Finding the pressure that gives MnNi (CsCl type) a chosen mean nearest-neighbour distance

I tried to determine the pressure at which MnNi (CsCl type) reaches a mean nearest-neighbour distance of 2.45 Å, allowing a deviation of 0.01 Å. All runs were done with SCAN in VASP. I could only run the calculations at 0, 5, 10 and 15 GPa.

I began with a run at 0 GPa, which gave 2.52 Å.

Because pressure usually brings the atoms closer together, and my value was too high, I tried 10 GPa next and obtained 2.47 Å.

The straight line through the two most recent points meets the target at about 14.0 GPa, so I chose 15 GPa as the nearest possible setting. This gave 2.45 Å.

The result is within the tolerance, which ended the search after three runs.